Screening crystals that contain gold for a target Debye temperature

Among 12 crystals that contain gold, one with a Debye temperature of 241.16 K, within 6.00 K, is sought. The Debye temperature is obtained with MACE-MPA-0 in MACE, one candidate per run.

The candidates and their known mean atomic mass are as follows.

<table>
<tr><th>candidate</th><th>mean atomic mass (u)</th></tr>
<tr><td>Al2AgAu (P-1)</td><td>90</td></tr>
<tr><td>Cs2InAuI6 (P4/mmm)</td><td>134</td></tr>
<tr><td>Al5Ga3Au4 (P-42m)</td><td>94</td></tr>
<tr><td>AlIn2AuSb4 (P-4m2)</td><td>118</td></tr>
<tr><td>AgAuPd2Sn (P3m1)</td><td>127</td></tr>
<tr><td>CuAuSn2 (P-3m1)</td><td>124</td></tr>
<tr><td>GaAuTeSe (P4/mmm)</td><td>118</td></tr>
<tr><td>ScNiAu2O4 (P-3m1)</td><td>70</td></tr>
<tr><td>Mn3Cu2AuSn2 (Pm)</td><td>91</td></tr>
<tr><td>In3Ni2Au (Cmmm)</td><td>110</td></tr>
<tr><td>InAuPd2Sn (P3m1)</td><td>129</td></tr>
<tr><td>AuRh3 (Cu3Au type)</td><td>126</td></tr>
</table>

The candidates are crystals that contain gold. For such crystals that contain gold, earlier results link a higher mean atomic mass with a lower Debye temperature in most cases. The choice relies on this link. For the first candidate, Al2AgAu, the Debye temperature comes out as 248.19 K. Since the value is above the target, a crystal with a higher mean atomic mass is chosen next. This is Al5Ga3Au4 (94 u), which gives 243.82 K. This is within the tolerance. The search ends after two runs with this crystal.